**Screening crystals of space group P2/m for a target volume per atom**

We sought, among 10 crystals of space group P2/m, a crystal with a volume per atom of 10.80 Å³ to within 0.30 Å³. Candidates were calculated one after another with PBEsol using VASP. Below, each candidate is listed together with its known mean atomic mass.

```
candidate   mean atomic mass (u)
In2NiCu                     88.0
Ge3TeSe2                    83.9
HfTiCr2N4                   48.3
MnCoAs4                     68.9
Nb2NiPt                    109.9
GaAgHg2O4                   80.3
HfTiNb2N4                   58.5
Al2CoPt                     77.0
ZrTa2Mo3C6                  67.8
InAg7O4                     77.8
```

Earlier results establish a tendency within crystals of space group P2/m: those with a higher mean atomic mass mostly have a larger volume per atom. The candidates were chosen with this in mind. The search started with MnCoAs4, whose volume per atom comes out as 15.00 Å³. As the result exceeds the target, we turned to a crystal with a lower mean atomic mass, namely HfTiCr2N4 (48.3 u), which yields 9.39 Å³. A straight line through the two most recent results meets the target at a mean atomic mass near 53.5 u. The nearest remaining candidate, HfTiNb2N4 with 58.5 u, gives 10.43 Å³. Linear estimation from the two most recent results points to a mean atomic mass of about 62.1 u. Among the remaining crystals, ZrTa2Mo3C6, with 67.8 u, is closest and gave 10.83 Å³. The target is met by ZrTa2Mo3C6, which gives 10.83 Å³.